This page records a search among 15 films with (001) faces that contain oxygen for an electron affinity of 4.74 eV (tolerance 0.10 eV). Each candidate was calculated individually with PBE as implemented in CP2K 2026.2. All calculations start from structures relaxed with PBEsol.

The table below gives, for each candidate, the band gap obtained in earlier calculations.

| candidate | crystal structure | film | band gap (eV) |
|---|---|---|---|
| HfTiO4(001) | C2/m | 14.5 Å | 2.9 |
| LiAlO2(001) | P4_12_12 | 7.8 Å | 3.8 |
| ZnWO4(001) | P2/c | 9.8 Å | 2.9 |
| CaMgO4(001) | P2_1/c | 7.8 Å | 3.1 |
| Ti2GeO6(001) | C2 | 5.9 Å | 3.3 |
| Al2O3(001) | C2/m | 5.5 Å | 3.1 |
| TiWO4(001) | P2_1/c | 9.8 Å | 0.2 |
| SnO2(001) | Pa-3 | 7.7 Å | 0.7 |
| MnWO4(001) | P2/c | 7.5 Å | 0.9 |
| MgTa2O6(001) | P4_2/mnm | 4.6 Å | 1.7 |
| TaAlO4(001) | C2/m | 6.2 Å | 4.4 |
| AlGaO3(001) | C2/m | 22.2 Å | 2.0 |
| Al2SiO5(001) | Cmcm | 9.1 Å | 5.1 |
| TiO2(001) | P2_1/c | 4.9 Å | 2.8 |
| ScNbO4(001) | P2/c | 5.1 Å | 2.8 |

Among films with (001) faces that contain oxygen, a larger band gap has in earlier results mostly gone together with a smaller electron affinity, and the search makes use of this.

The search begins with Al2O3(001), which gives 3.75 eV. As the result falls short of the target, the search moves to a smaller band gap. The next candidate, MgTa2O6(001) (1.7 eV), yields 5.72 eV. To lower the result, a candidate with a larger band gap is needed. TiO2(001), at 2.8 eV, gives 4.72 eV. This crystal meets the target within the tolerance and is the one sought.